The target is a volume per atom of 19.828 Å³ for MgZn7Se2S6 (P3m1), with a tolerance of 0.080 Å³. The setting to be varied is the biaxial strain in the (0001) plane. All runs use PBEsol in GPAW 26.7.0. Only the settings -3, -1.5, 0, +1.5 and +3 % can be computed. Values between them are not available.

The search starts at -1.5 %, which gives 19.978 Å³. The current value is too high. We recall that stretching a crystal usually gives it more volume. This points to -3 % as the next setting, and the calculation gives 19.576 Å³. The target of 19.828 Å³ falls between the results of -3 % and -1.5 %, which are adjacent settings. Both miss the tolerance. We therefore report -1.5 % as the closest, with 19.978 Å³. A linear estimate gives about -2.1 % for the target.